**Locating the biaxial strain in the (001) plane at which ScNbGe2O6 (Amm2) attains a prescribed density**

Calculations with PBE in VASP 6.6.1 are used to determine the biaxial strain in the (001) plane at which ScNbGe2O6 (Amm2) attains a density of 4.525 g/cm³, to within 0.006 g/cm³. Runs are possible at no settings other than -3, -2, -1 and 0 %, so the question can be answered only to within the spacing of this set.

Starting at 0 %, one obtains 4.486 g/cm³. It is known that stretching a crystal usually lowers its density. With the current value too low, this fixes the side on which the search must continue, and the run with −2 % returned 4.561 g/cm³. Drawing a straight line through the last two points, one expects the target near −1.0 %. The run at −1 %, the nearest setting to this, yields 4.525 g/cm³. This lies within the tolerance, and the search ends here.

For reference, the table below lists every run discussed so far, arranged in the sequence in which each was made.

| strain (%) | density (g/cm³) |
|---|---|
| 0 | 4.486 |
| −2 | 4.561 |
| −1 | 4.525 |